Which pressure brings the density of BaHfAl2O6 (R32) to 7.2 g/cm³ within 0.1 g/cm³? PBE runs in GPAW decide it. Settings other than 0, 3, 6 and 12 GPa cannot be run.

The first setting, 0 GPa, gives 6.9 g/cm³. The value is too low. Since pressure raises the density, the next setting is 3 GPa, which gives 7.0 g/cm³. Still short of the target. Continuing to 6 GPa gives 7.2 g/cm³. This is within tolerance, and the search ends after three runs.